Finding the strain along [0001] under uniaxial stress that gives MgCdSeS (R3m) a chosen volume per atom

At which strain along [0001] under uniaxial stress does the volume per atom of MgCdSeS (R3m) reach 25.62 Å³, within 0.02 Å³? Calculations with PBEsol in VASP answer this. Only the settings -2.4, -1.2, 0, +1.2 and +2.4 % are available for runs.

A first run is made at 0 %. It gives 25.36 Å³.

It is known that stretching a crystal usually gives it more volume. As the value obtained so far is too low, the search moves to +2.4 %, and the result there is 25.61 Å³. The target, 25.62 Å³, is reached within the tolerance, so the search ends.